The question is at which pressure the lattice parameter a of In2Pt (antifluorite) reaches 6.288 Å, within 0.004 Å. We answer it with PBEsol calculations in GPAW 26.7.0. We can only run the calculation at a fixed set of settings, namely 0, 1, 2, 3 and 4 GPa.

Starting at 0 GPa, the result is 6.360 Å. The current value is too high. It is known that pressure usually shortens the lattice parameters. Following that, the next setting is 2 GPa, with a result of 6.323 Å.

Using a straight line through the two latest runs, we'd expect the target at about 3.9 GPa. We run the nearest setting, 4 GPa, and get 6.290 Å. So the answer is 4 GPa, where the result is 6.290 Å. It took three runs to get there.

To keep track, the table below lists every run so far in the order it was carried out.

```
pressure (GPa)  a (Å)
0               6.360
2               6.323
4               6.290
```